Here the aim was an ionisation energy of 6.222 eV, within 0.100 eV, among 8 films that contain oxygen. Each candidate was calculated in turn at the PBE level in the unnamed plane-wave code. Values of the mean nearest-neighbour distance from earlier calculations are available for all candidates and are collected in the table below.

```
candidate,crystal structure,film,mean nearest-neighbour distance (Å)
YTiO3(100),Pnma,5.7 Å,1.976
MgCoO2(100),Pmn2_1,8.2 Å,1.913
Si2GeO6(001),–,"8 Å, Ge at the surface",1.772
CuScO2(11-20),P6_3/mmc,8.1 Å,1.891
MnMoO4(001),P2/c,9.9 Å,1.840
TaInO4(001),P2/c,5.2 Å,1.916
AlBiO3(11-20),R3c,8.1 Å,1.925
Sr4As2O(100),I4/mmm,4.9 Å,2.747
```

In earlier results for films that contain oxygen, those with a larger mean nearest-neighbour distance were mostly found to have a lower ionisation energy, and the candidates were selected accordingly.

1. With Sr4As2O(100) as the first candidate, the ionisation energy is 2.731 eV.
2. The result falls short of the target. Moving to a smaller mean nearest-neighbour distance, we calculated YTiO3(100) (1.976 Å) and obtained 3.316 eV.
3. Next, Si2GeO6(001) was chosen for its smaller mean nearest-neighbour distance of 1.772 Å, since the previous value was too low. It yields 6.264 eV.

Accordingly, this is the crystal being sought, found after three runs.